Required share of Ga replaced by In for a given volume per atom of Ga3AlAs4 (P-43m)

This memo records a search for the share of Ga replaced by In at which Ga3AlAs4 (P-43m) reaches a volume per atom of 22.84 Å³, give or take 0.20 Å³. All runs use PBEsol in VASP. I can run the calculation at 0, 33.3, 66.7 and 100 % and at no other setting.

Starting point: 66.7 %, with a result of 25.38 Å³. The result lies above the target. To see which way the value moves, I made a second run at 100 %. It comes out at 26.76 Å³. A straight line through the last two runs reaches the target at about 5 %. The nearest available setting is 0 %, which gives 22.75 Å³. That is within tolerance, so I stopped there.